The target is a density of 4.214 g/cm³ for MgScGaO4 (R3m), with a tolerance of 0.010 g/cm³. We vary the biaxial strain in the (0001) plane and compute each setting with PBEsol in VASP. We restrict the calculations to the settings -1.5, 0, +1.5 and +3 %, since the setup admits no others.

We start at 0 % and obtain 4.283 g/cm³. So far the value is too high. We know that stretching a crystal usually lowers its density. The next run therefore uses +3 % and returns 4.156 g/cm³. The last two runs define a line that meets the target at roughly +1.6 %. We take the nearest setting, +1.5 %, and get 4.218 g/cm³. That meets the tolerance, so no further run is needed.